The biaxial strain in the (001) plane at which SiGe3 (Cm) reaches a given in-plane stress

At what biaxial strain in the (001) plane does the in-plane stress of SiGe3 (Cm) come to −2.678 GPa, within 0.500 GPa? This is answered by calculations with Tersoff, carried out in LAMMPS 22 Jul 2025. Within this data set, results can only be looked up at -3, -1.5, +1.5 and +3 %.

The search starts at +3 %, where the result is 4.569 GPa. At this point the value is too high. The search continues on the side given by the fact that more stretching needs more tensile stress, which leads to +1.5 % and a result of 2.407 GPa. Drawing a straight line through the last two results puts the target near −2.0 %. The closest setting that can be used is −1.5 %, and it gives −2.684 GPa. This is within the tolerance, and the search ends after three runs.